# Screening crystals of space group R3m for a given Fermi velocity

Which of 8 crystals of space group R3m has a Fermi velocity of 4.099 ×10⁵ m/s, within 0.200 ×10⁵ m/s? The Fermi velocity is calculated with PBE in Elk, one candidate at a time. The known mean atomic mass of the candidates is as follows.

```
candidate  mean atomic mass (u)
ZrNbCN                    52.54
GaBSbAs                   69.30
TaWSiC                   101.22
InCuSe2                   84.08
ZrHfCN                    73.93
ZrMoCN                    53.30
ZrTaCN                    74.55
TaNbSiC                   78.49
```

Earlier results for crystals of space group R3m show that those with a higher mean atomic mass mostly have a lower Fermi velocity. This guides the choice of candidate.

The first candidate is GaBSbAs. Its Fermi velocity comes out at 8.981 ×10⁵ m/s.

Too high. The next candidate should have a higher mean atomic mass. TaWSiC, at 101.22 u, gives 4.154 ×10⁵ m/s.

This crystal meets the target of 4.099 ×10⁵ m/s. No more candidates need testing.